ZrN (rock salt): dependence of the mean nearest-neighbour distance on thickness of a film with (001) faces

Calculations with SevenNet-l3i5 in SevenNet 0.13.0 were used to find the thickness of a film with (001) faces that brings the mean nearest-neighbour distance of ZrN (rock salt) to 2.2451 Å within 0.0040 Å. Calculations are available only at 4.6, 9.1, 13.7 and 18.2 Å.

The initial calculation at 9.1 Å yields 2.2151 Å.

The value is too low. To determine the direction of change, a second run at 13.7 Å was made, which gives 2.2438 Å. With this result inside the tolerance, the search is complete. It required two runs.